We are looking for a crystal among 9 crystals of three elements whose volume per atom is 11.09 Å³, give or take 0.60 Å³. Each candidate is calculated separately with MACE-MPA-0 in MACE.

The table below lists the mean atomic mass of each candidate, which is already known.

| candidate | mean atomic mass (u) |
|---|---|
| NaAg4Br5 (C2/m) | 85 |
| AlBN2 (R3m) | 16 |
| NbAlO4 (Pmma) | 31 |
| CoCu2Pt (Cmmm) | 95 |
| Si9Ge2Sn (P31m) | 43 |
| ZrTaC2 (Fd-3m) | 74 |
| VGe2Sn (P-4m2) | 79 |
| Nb2Cd3Sb4 (P-43m) | 112 |
| Si4GeSn3 (Cm) | 68 |

Within crystals of three elements, earlier results link the two properties. Crystals with a higher mean atomic mass mostly have a larger volume per atom, and we pick the next candidate with this in mind.

The search begins with Si9Ge2Sn. Its volume per atom is 22.03 Å³.

That is too high, so we move to a crystal with a lower mean atomic mass: AlBN2, at 16 u. It gives 8.31 Å³.

From a straight line through the last two results, the target should sit at a mean atomic mass of about 21 u. NbAlO4, with 31 u, is the nearest remaining candidate and gives 13.58 Å³.

The search stops here with no hit. Judging from the results and the selection rule, the mean atomic mass of the wanted crystal should lie between 16 u and 31 u, and no candidate left on the list has a mean atomic mass in that window. For reference, the nearest value came from NbAlO4: 13.58 Å³.